### Substitution energy across arsenic-doped crystals that contain silicon: locating a target value

The search covers 13 arsenic-doped crystals that contain silicon, looking for a substitution energy of 2.138 eV with a tolerance of 0.100 eV. Each candidate is calculated separately with HSE06 in the unnamed code. Values of the change in volume per atom, known from earlier calculations, are given for each candidate in the table below.

```
candidate    crystal structure                      defect  change in volume (%)
YSi2                  I4_1/amd  As-doped, cell of 30 atoms                  1.19
HfNi2Si2                I4/mmm  As-doped, cell of 45 atoms                  0.44
Hf3Si2                  P4/mbm  As-doped, cell of 30 atoms                  0.11
Hf2Ni2Si3                 Cmcm  As-doped, cell of 28 atoms                  0.64
Cu2HgSiTe4               I-42m  As-doped, cell of 32 atoms                 -1.61
Zr5Si3                P6_3/mcm  As-doped, cell of 32 atoms                  0.01
Zr3Ti3SiGe2              P-62m  As-doped, cell of 54 atoms                 -0.16
Pd2Si                    P-62m  As-doped, cell of 27 atoms                  0.91
Nb5Si3                P6_3/mcm  As-doped, cell of 32 atoms                  0.23
FeSi                 CsCl type  As-doped, cell of 32 atoms                  1.75
CoSi2                 fluorite  As-doped, cell of 24 atoms                  4.15
Ti6SiGe2                 P-62m  As-doped, cell of 54 atoms                  0.07
Nb3Si                    Pm-3n  As-doped, cell of 32 atoms                  0.18
```

Earlier results show a trend among arsenic-doped crystals that contain silicon: the change in volume per atom and the substitution energy mostly rise together, so a larger change in volume per atom points to a higher substitution energy. The candidates are chosen accordingly.

The first candidate is As-doped YSi2, with a substitution energy of -0.037 eV.

A value that is too low calls for a larger change in volume per atom, so As-doped CoSi2, whose change in volume per atom is 4.15 %, is calculated next, giving 2.118 eV.

This is the crystal sought, and the search ends.